# The biaxial strain in the (0001) plane at which Ti3Al (P6_3/mmc) reaches a target volume per atom

Which biaxial strain in the (0001) plane yields a volume per atom of 16.143 Å³ (within 0.040 Å³) for Ti3Al (P6_3/mmc)? We answer with r2SCAN calculations in VASP. Runs are possible at -2.25, -1.5, -0.75 and 0 %, and at no other setting.

A first run at 0 % returns 16.562 Å³. The current result is too high. We use the fact that stretching a crystal usually gives it more volume and choose -1.5 % as the next setting. This run gives 16.213 Å³. That moves toward the target but falls short, so the next run is at -2.25 %, which yields 16.026 Å³. We find no setting that satisfies the tolerance. The target 16.143 Å³ falls between the results of the adjacent settings -2.25 % and -1.5 %. The nearer one is -1.5 %, at 16.213 Å³, and a straight line through both results crosses the target at about -1.78 %.